This search fixes the strain along [11-20] under uniaxial stress for which LuAl7Au3 (R-3c) reaches a uniaxial stress of -0.671 GPa, give or take 0.100 GPa. Calculations: PBE, the unnamed code. We can run the calculations only at -1, -0.5, +0.5 and +1 %.

At -1 % the calculation returns -1.320 GPa. The value so far is too low. Since more stretching needs more tensile stress, the next run moves to +0.5 %, which gives 0.630 GPa. From the last two runs a straight line gives roughly -0.50 %. We take -0.5 % as the nearest setting. Result: -0.643 GPa. We stop at -0.5 %, where the value of -0.643 GPa meets the target. The search uses three runs.